**Target elastic constant C12 search in crystals of space group R-3m**

Goal: among 10 crystals of space group R-3m, find one with an elastic constant C12 of 53.03 GPa within 4.00 GPa. Each candidate is calculated in turn with PBEsol using VASP. Listed below is the mean nearest-neighbour distance for each candidate, taken from earlier calculations.

| candidate | mean nearest-neighbour distance (Å) |
|---|---|
| AlCuSe2 | 2.32 |
| BaHgSe2 | 2.64 |
| Hf2Al3Pd | 2.72 |
| InAgSe2 | 2.79 |
| Li3Al2 | 2.71 |
| SiGe5N8 | 1.91 |
| GaInCu2O4 | 1.90 |
| ScAlN2 | 2.11 |
| GaAuS2 | 2.31 |
| SrCa3O4 | 2.42 |

For crystals of space group R-3m, a larger mean nearest-neighbour distance has mostly gone with a lower elastic constant C12 in earlier results. The choice is guided by that.

1. For Hf2Al3Pd, the first candidate, the elastic constant C12 is 72.28 GPa.
2. Above target, so the search moves to a larger mean nearest-neighbour distance: InAgSe2 at 2.79 Å gives 55.76 GPa.

The search ends here, after two runs: this crystal meets the target, 53.03 GPa.